This part concerns SrGaSnH (P3m1). Using PBE+D3(BJ) calculations in CP2K, I search for the biaxial strain in the (0001) plane at which its density is 5.240 g/cm³, give or take 0.008 g/cm³. For this question I am limited to the settings -0.8, 0, +0.8 and +1.6 %, and I cannot place runs between them.

At 0 % I get 5.287 g/cm³. The value so far was too high. Since stretching a crystal usually lowers its density, I moved to +1.6 %, on the side this points to, and obtained 5.184 g/cm³. Drawing a straight line through the last two results, I estimate the target at roughly +0.73 %. I ran the closest available setting, +0.8 %, and got 5.236 g/cm³. Since this is within the tolerance, no further runs were needed.